Which pressure gives GaIn2SeS3 (P3m1) a lattice parameter a of 3.906 Å, within 0.008 Å? Runs with PBE+D3(BJ) in GPAW 26.7.0 are used to find it. Runs are available only at 0, 1.5, 3, 4.5 and 6 GPa.

Starting at 0 GPa, the calculation gives 3.955 Å. So far the result is too high. Because pressure usually shortens the lattice parameters, the search moved to 1.5 GPa. That run gave 3.908 Å. This is within the tolerance of the target, so the search stops.